For Ca3Ag3SbAsP (P-6), the biaxial strain in the (0001) plane giving a mean nearest-neighbour distance of 2.781 Å within 0.002 Å is located by calculations with PBEsol in VASP. Calculations are available only at the following settings: -1, -0.5, 0, +0.5 and +1 %.

A first calculation at 0 % gives 2.790 Å. It is known that stretching a crystal usually moves its atoms apart. As the value was too high, the search moved to -1 %, and the result was 2.770 Å. Linear estimation from the last two runs places the target near -0.45 %. The closest available setting, -0.5 %, gives 2.780 Å. The result agrees with the target of 2.781 Å within the tolerance, so no further runs were made.

All runs are collected in the following table in the order of execution.

| strain (%) | mean nearest-neighbour distance (Å) |
|---|---|
| 0 | 2.790 |
| -1 | 2.770 |
| -0.5 | 2.780 |